## Target lattice parameter a for Pr2MgSnO6 (P4/mmm): a search over pressure

The aim of this search is to find the pressure at which the lattice parameter a of Pr2MgSnO6 (P4/mmm) reaches 3.93 Å, within 0.01 Å. Each setting is checked by a calculation with PET-OMat-S in UPET. The available settings are 0, 2.5, 5 and 10 GPa, and runs at any other setting are not possible.

The initial run is made at 0 GPa and returns 4.00 Å. The latest result is too high. The next setting is taken from the side indicated by the fact that pressure usually shortens the lattice parameters, so the search proceeds to 2.5 GPa, where the value is 3.98 Å.

Drawing a straight line through the two most recent results puts the target near 8.7 GPa, so the next run uses the closest available setting, 10 GPa, and obtains 3.93 Å. This result lies within the tolerance around the target of 3.93 Å, so the search stops here after three runs.